Finding the biaxial strain in the (100) plane at which Mg2SiSnAs4 (I-4) reaches a given extinction coefficient at 589 nm

At what biaxial strain in the (100) plane does the extinction coefficient at 589 nm of Mg2SiSnAs4 (I-4) reach 1.28, to within 0.02? We answer this with calculations using PBEsol in VASP. Only the settings -2, -1, 0, +1 and +2 % are open to calculation, so the search proceeds over this list alone.

The first run, at 0 %, gives 1.43. That lies too high, but with only one result we cannot yet tell which way to move. A second run at +2 % gives 1.62. Drawing a straight line through the last two results, we expect the target near -1.6 %. We therefore run at -2 %, the closest setting available, and obtain 1.14. A straight line through the last two runs reaches the target at about -0.8 %. The nearest available setting is -1 %, and it gives 1.28. The result lies within the tolerance, and the search for 1.28 is complete after four runs.